A target effective hole mass among crystals of space group Cm

Of 11 crystals of space group Cm, one is sought whose effective hole mass is 0.270 mₑ, within 0.060 mₑ. Runs use PBEsol in VASP 6.6.1, one candidate after another.

The band gap of every candidate is already known from earlier calculations. The values are these.

```
candidate       band gap (eV)
ZrTiSnPb3O9              2.51
CsK3Se2S4                1.08
NaLiSi4N6                4.50
Si4PbC5                  0.79
Zn4TeSe2S                0.78
Mg2ZnCdTe4               1.38
MgPb3Se2S2               0.50
Cd5HgSeS5                0.61
Mg2ZnAl3Sb3Te3           1.40
Al3GaSb3P                0.37
MgZnCd4Te6               0.94
```

For crystals of space group Cm, earlier results link a larger band gap with a larger effective hole mass in most cases. That trend steers the choice of candidate. The search starts with Mg2ZnCdTe4, whose effective hole mass comes out at 0.350 mₑ. Too high. The next candidate should have a smaller band gap, so CsK3Se2S4 (1.08 eV) is tried. It gives 1.706 mₑ. This breaks the rule of thumb, as CsK3Se2S4 lies further from the target. Band gap is not everything, so the search carries on. Since the value is too high, Al3GaSb3P is chosen for its smaller band gap of 0.37 eV. Its result is 0.156 mₑ. Joining the last two points with a straight line gives a band gap near 0.42 eV. MgPb3Se2S2, with 0.50 eV, is nearest among the rest and gives 0.193 mₑ. Too low. The next candidate should have a larger band gap, so Cd5HgSeS5 (0.61 eV) is tried. It gives 0.243 mₑ. This crystal is the one sought. The search is complete after five runs.